**Finding the biaxial strain in the (001) plane that gives Ti3Se2O4 (C2) a target volume per atom**

The volume per atom of Ti3Se2O4 (C2) depends on the biaxial strain in the (001) plane, and PBE runs in Quantum ESPRESSO 7.5 are used to find where it reaches 24.45 Å³, within 0.07 Å³. The set of permitted settings is limited to -3, -1.5, 0, +1.5 and +3 %.

A first calculation at −1.5 % gives 24.91 Å³.

The current value is too high. Since stretching a crystal usually gives it more volume, the next run uses −3 %, which gives 24.49 Å³. With this result inside the tolerance, the workflow finishes after two runs.